## Finding the strain along a shortest lattice vector under uniaxial stress that gives WSeS (single layer) the wanted minimum direct gap

Task: find the strain along a shortest lattice vector under uniaxial stress at which the minimum direct gap of WSeS (single layer) reaches 1.59 eV, within 0.01 eV. Each trial is a PBE calculation in GPAW. Runs can only be set up at the following settings: 0, +0.75, +1.5 and +2.25 %.

At +0.75 %, the first run gives 1.62 eV. With the result above the target and only one run done, the direction is unclear. A run at +2.25 % gives 1.54 eV.

A straight line through the last two runs reaches the target at about +1.31 %. The nearest available setting is +1.5 %, which gives 1.58 eV. With this, the result is within the tolerance and we stop after three runs.